For Si (diamond), find the thickness of a hydrogen-capped film with (110) faces at which the band gap comes to 1.473 eV within 0.030 eV. Each run is a calculation with LDA in CP2K. Runs can be done only at 5.8, 9.7, 13.6 and 17.4 Å.

To begin, 9.7 Å is tried, giving 1.003 eV. Too low so far. A second run at 5.8 Å, needed to see the direction, gives 1.462 eV. Here the result meets the target of 1.473 eV within the tolerance, and the search is finished.